The density of W3MoSe8 (Pmm2) is to reach 8.513 g/cm³, within 0.009 g/cm³, by choice of the strain along [100] under uniaxial stress. Runs use rev-vdW-DF2 in VASP. The available settings are limited to -1.6, -0.8, 0, +0.8 and +1.6 %.

At 0 % the result is 8.598 g/cm³. The value so far is too high. Since stretching a crystal usually lowers its density, the next run uses +0.8 %, which gives 8.557 g/cm³. By a straight line through the last two runs, the target lies near +1.66 %. At +1.6 %, the nearest available setting, the result is 8.517 g/cm³. This is within the tolerance. The search is complete after three runs.